# Looking through sheets that contain magnesium for a given electron affinity

Of 13 sheets that contain magnesium, I want the one whose electron affinity is 5.28 eV, within 0.10 eV. Calculations with PBE in VASP are done for one candidate at a time.

The band gap of each candidate is known from earlier calculations and is listed below.

| candidate | band gap (eV) |
|---|---|
| MgSnI6 | 1.050 |
| CaMgCl4 | 5.497 |
| Mg2GeSe6S | 1.483 |
| MgSnBr6 | 2.065 |
| MgCdBr4 | 3.349 |
| MgSnP2S6 | 1.948 |
| MgO | 2.927 |
| MgZnCl4 | 4.494 |
| MgHgCl4 | 2.593 |
| Mg2ZnCl6 | 4.747 |
| MgCdCl4 | 4.197 |
| MgMnCl4 | 2.007 |
| MgMnZn2Cl8 | 2.151 |

Earlier results for sheets that contain magnesium show that those with a larger band gap mostly have a smaller electron affinity. This guides the choice of the next candidate.

First candidate: MgCdCl4, with an electron affinity of 3.80 eV.

The value falls short, so I move to MgMnZn2Cl8, where the band gap is smaller (2.151 eV). It gives 4.25 eV.

Since the value is too low, a smaller band gap is needed. MgSnI6 has 1.050 eV and gives 5.36 eV.

The search is complete after three runs, since this crystal is the one that was looked for.